The aim here is to find the biaxial strain in the (001) plane at which the minimum direct gap of TiCoSb (half-Heusler) reaches 1.744 eV, to within 0.007 eV. This was done with calculations using PBEsol in FLEUR MaX-R8.1. Because the available runs cover just -1.2, 0, +1.2 and +2.4 %, the question can only be answered to the resolution of these settings.

At 0 %, the first calculation gives 1.808 eV. The value is above the target, but with only one result the direction is unclear, so I tried -1.2 % next, which gives 1.811 eV. Going the other way, to +1.2 %, gives 1.742 eV. Since this is within the tolerance, the search stopped at this point, having taken three runs.

All the calculations mentioned so far are collected in the table below, in chronological order.

<table>
<tr><th>strain (%)</th><th>minimum direct gap (eV)</th></tr>
<tr><td>0</td><td>1.808</td></tr>
<tr><td>-1.2</td><td>1.811</td></tr>
<tr><td>1.2</td><td>1.742</td></tr>
</table>